Using VASP 6.6.1 at the PBEsol level, we search for the share of Sb replaced by N that brings the mean nearest-neighbour distance of InSb (zinc blende) to 2.47 Å within 0.03 Å. Within this study, simulations are restricted to 0, 25, 50, 75 and 100 %.

Starting from 100 %, the result is 2.16 Å. Starting from the outermost setting produced a result that was too low. This leaves one side of the range, and 75 % is tried next, giving 2.29 Å. Next comes 50 %, the setting closest to the linear estimate of about 40 %. It gives 2.37 Å. From a straight line through the two latest results, the target lies near 19 %. We use 25 %, the closest setting, and obtain 2.46 Å. This lies within the tolerance of the target, so the search ends after four runs.